The aim is to identify, among 9 crystals of space group P-3m1, one whose density equals 2.995 g/cm³ within 0.200 g/cm³. Each candidate is calculated separately in VASP using TPSS. The table below gives the known mean atomic mass for every candidate.

```json
[
  {"candidate": "SrCd2As2", "mean atomic mass (u)": 92.5},
  {"candidate": "SrMg2Bi2", "mean atomic mass (u)": 110.8},
  {"candidate": "CaMg2Bi2", "mean atomic mass (u)": 101.3},
  {"candidate": "K2PtC2", "mean atomic mass (u)": 59.5},
  {"candidate": "BaMg2Bi2", "mean atomic mass (u)": 120.8},
  {"candidate": "Al3Pt2", "mean atomic mass (u)": 94.2},
  {"candidate": "Ti3Ru2Os", "mean atomic mass (u)": 89.3},
  {"candidate": "SrAl2Si2", "mean atomic mass (u)": 39.6},
  {"candidate": "LaAl2Ge2", "mean atomic mass (u)": 67.6}
]
```

For crystals of space group P-3m1, previous results show a tendency for the density to be higher where the mean atomic mass is higher. This is used to guide the search. The first candidate is BaMg2Bi2, whose density comes out as 5.828 g/cm³. With the value too high, SrCd2As2 is chosen next for its lower mean atomic mass of 92.5 u. The calculation returns 5.869 g/cm³. The calculation for SrCd2As2 does not follow the rule of thumb, as the result moves away from the target. Other factors besides the mean atomic mass therefore play a part, and further candidates are examined. With the value too high, K2PtC2 is chosen next for its lower mean atomic mass of 59.5 u. The calculation returns 4.017 g/cm³. From the last two results, a linear estimate suggests a mean atomic mass of about 41.3 u. The nearest candidate still available is SrAl2Si2, with a mean atomic mass of 39.6 u. It returns 2.907 g/cm³. The deviation from the target is within the tolerance, which identifies this crystal as the one sought.